Using UPET at the PET-OMat-S level, I search 17 crystals that contain silver for a maximum zone-centre phonon frequency without LO shift of 228.54 cm⁻¹, with a tolerance of 10.00 cm⁻¹, calculating one candidate at a time. The mean atomic mass is already known for every candidate and is listed below.

| candidate | structure | mean atomic mass (u) |
|---|---|---|
| Al4Ni2AgRu | R-3m | 54.28 |
| LiCdAgSiSe4 | I-4 | 71.40 |
| Ta5Ag3 | C2/m | 153.55 |
| AlAgAu4 | P-6m2 | 153.79 |
| Ba2AgAuP2 | P-6m2 | 106.91 |
| Li2AgSb | Cmcm | 60.88 |
| Lu2AgGe2 | P4/mbm | 120.61 |
| Ag3Pt | Pnnm | 129.67 |
| LiAgPd2 | Heusler | 81.91 |
| Ag2Pb3 | P-3m1 | 167.47 |
| In3Ag2Au3Pd4 | P-3m1 | 131.40 |
| AlAgTeS | I2_12_12_1 | 73.63 |
| Ag2SeS | R-3m | 81.69 |
| TiCu2AgW | I4mm | 93.33 |
| MnAgPtGe | F-43m | 107.63 |
| FeAg3 | Pmm2 | 94.86 |
| Ag2AuPd | P-6m2 | 129.78 |

Earlier results for crystals that contain silver show that those with a higher mean atomic mass mostly have a lower maximum zone-centre phonon frequency without LO shift. I use this trend to guide the choice of the next candidate.

1. The first candidate is Ag2Pb3, for which I obtain 88.97 cm⁻¹.
2. The result falls short of the target. I therefore choose MnAgPtGe, whose mean atomic mass is lower at 107.63 u, and obtain 176.23 cm⁻¹.
3. Following a straight line through the last two results, the target should lie near a mean atomic mass of 71.76 u. The closest remaining candidate, LiCdAgSiSe4 at 71.40 u, gives 402.90 cm⁻¹.
4. The last two results, joined by a straight line, place the target at a mean atomic mass of roughly 99.27 u. I take FeAg3, whose mean atomic mass of 94.86 u is closest, and obtain 181.19 cm⁻¹.
5. A straight line through the last two results puts the target at a mean atomic mass of about 89.85 u. Of the remaining candidates, TiCu2AgW (93.33 u) comes closest and gives 231.14 cm⁻¹.

The value agrees with 228.54 cm⁻¹ within the tolerance, so this crystal is the answer to the search.